**Finding the pressure that gives NbCl4 (C2/m) a target band gap**

At what pressure does NbCl4 (C2/m) reach a band gap of 1.841 eV, to within 0.004 eV? Calculations with HSE06@PBE in GPAW 26.7.0 can settle this. Before these calculations, the structures had been relaxed with a different method, PBE+D3(BJ). The settings available are 0, 0.5, 1 and 2 GPa. No other values can be run.

The run at 0 GPa is the starting point, and it yields 1.882 eV.

Too high on the first try, and that try was already at one end of the range. So the remaining candidates all lie on one side, and the next run uses 1 GPa, giving 1.839 eV.

That meets the target within the tolerance, and the search ends here.

An interpolation between the runs puts exactly 1.841 eV near 0.953 GPa.